At what strain along [0001] under uniaxial stress does the minimum direct gap of InAlN2 (P3m1) reach 1.74 eV within 0.01 eV? Runs with G0W0@PBE in ABINIT 10.8.3 settle this. All structures were first relaxed with PBEsol and then used for these calculations. Calculations are available only at 0, +0.5, +1 and +1.5 %, so the answer must be chosen from these settings.

The search begins at 0 % with a value of 1.79 eV.

The value from the first run, made at a limiting setting, exceeds the target. The search therefore continues on the only side left, where +1 % gives 1.68 eV.

The last two points, joined by a straight line, meet the target at roughly +0.45 %. The closest available setting is +0.5 %, with a result of 1.74 eV.

The result is within the tolerance, which ends the search after three runs.